**Search among crystals that contain calcium for a crystal with a given mean nearest-neighbour distance**

Which of 13 crystals that contain calcium has a mean nearest-neighbour distance of 2.76 Å within 0.04 Å? The mean nearest-neighbour distance is calculated with PBE in CP2K, one candidate at a time.

The mean atomic mass of each candidate is already known:

```
candidate                  mean atomic mass (u)
Ca2CuGe (Amm2)                               54
CaSiGe (R3m)                                 47
K2Ba3Ca3 (R3m)                               76
CaZrMoO6 (P312)                              36
CaMg2Bi2 (P-3m1)                            101
BaCaSn2O6 (Imm2)                             51
Ca2SbBr (P-6m2)                              70
CaTi2PbSeO5 (Amm2)                           50
Rb2SrCaBr6 (P2_1/c)                          78
CaTaO3 (cubic perovskite)                    54
CaZrS3 (R32)                                 45
Ca2SnPCl3 (P4/mmm)                           48
CaGaSi3 (Fmm2)                               39
```

Since earlier results for crystals that contain calcium show that a higher mean atomic mass mostly goes with a larger mean nearest-neighbour distance, the choice follows this trend.

For the first candidate, Rb2SrCaBr6, the mean nearest-neighbour distance is 3.06 Å. Being too high, the result calls for a lower mean atomic mass. Ca2SbBr, with 70 u, gives 3.08 Å. Against the rule of thumb, Ca2SbBr moved the result away from the target. The mean atomic mass is evidently not the only factor, and the search goes on. Being too high, the result calls for a lower mean atomic mass. Ca2CuGe, with 54 u, gives 2.74 Å. It is thus the crystal sought, identified after three runs.